The task is set for AlAgS2 (P3m1). At which strain along [11-20] under uniaxial stress does its transverse strain come to 0.10 %, within 0.03 %? Calculations with AM05 in VASP 6.6.1 are used to answer this. Calculations can be carried out at -1, -0.5, +0.5 and +1 %, and at no other settings.

The starting point is +0.5 %. There, -0.12 % is found.

The present value is too low. The side to search is set by a known relation: a crystal that is stretched in one direction usually shrinks across it. Accordingly -1 % is used. It yields 0.25 %.

A straight line through the last two runs reaches the target at about -0.39 %. The nearest available setting is -0.5 %. It gives 0.12 %.

This is within the tolerance, and the search ends.